Search among crystals of space group P4/mmm for a target density

I looked among 11 crystals of space group P4/mmm for a density of 13.9 g/cm³, within 0.1 g/cm³. The density was calculated for one candidate after another, with PBE in VASP.

For all candidates, the mean atomic mass was known beforehand. It is listed here.

| candidate | mean atomic mass (u) |
|---|---|
| TiSn2Te4 | 113.67 |
| CaMgB5 | 16.92 |
| Ga3As4Se | 73.48 |
| CuGe3Sb2I | 93.12 |
| ScAl2As3 | 53.95 |
| Li2O | 9.96 |
| PrAlF | 62.30 |
| Rh5Ir | 117.80 |
| As | 74.92 |
| Cd2S | 85.63 |
| ScPtCl4 | 63.64 |

I relied on a trend seen in earlier results for crystals of space group P4/mmm: where the mean atomic mass is higher, the density is mostly higher as well.

1. The first candidate is ScAl2As3, and its density comes out as 3.8 g/cm³.
2. That is too low, so I turned next to a crystal with a higher mean atomic mass: Rh5Ir, whose mean atomic mass is 117.80 u. It gives 13.9 g/cm³.

This crystal meets the target of 13.9 g/cm³, and I ended the search here.